The task is to find, among 11 crystals that contain magnesium, a crystal with an effective hole mass of 0.29 mₑ, within 0.03 mₑ. The effective hole mass is computed for one candidate after another, using LDA in GPAW.

The table lists the band gap of each candidate. These values come from earlier calculations.

\begin{tabular}{lr}
\hline
candidate & band gap (eV) \\
\hline
MgTe (wurtzite) & 2.4 \\
MgZn2O3 (Imm2) & 1.5 \\
Mg3HgSe4 (P-43m) & 1.4 \\
MgZnO2 (R-3m) & 2.9 \\
MgGeN2 (Pna2\_1) & 3.0 \\
Mg3Zn5Te2Se6 (P1) & 1.2 \\
MgCdSeS (R3m) & 1.6 \\
MgSi2GeO6 (R3) & 2.8 \\
MgZnTe2 (P3m1) & 1.3 \\
MgZn2SeS2 (P3m1) & 1.8 \\
Mg6ZnCdS8 (Cmmm) & 0.8 \\
\hline
\end{tabular}

Earlier results for crystals that contain magnesium show a trend. Those with a larger band gap mostly have a larger effective hole mass. We use this to guide the choice.

Step 1: calculate MgZn2SeS2. The result is 0.33 mₑ.

That value is too high. A smaller band gap should help, so we try MgCdSeS (1.6 eV). The result is 0.38 mₑ.

The rule of thumb fails for MgCdSeS. Its result lies further from the target. The band gap is only a rough guide, and we continue. We are above the target. We therefore move to a smaller band gap. The candidate Mg3HgSe4 has 1.4 eV and gives 0.35 mₑ.

The last result lies above the target. We pick Mg3Zn5Te2Se6, since its band gap of 1.2 eV is smaller. Its result is 0.31 mₑ.

This is within the tolerance. So this crystal is the one we were looking for.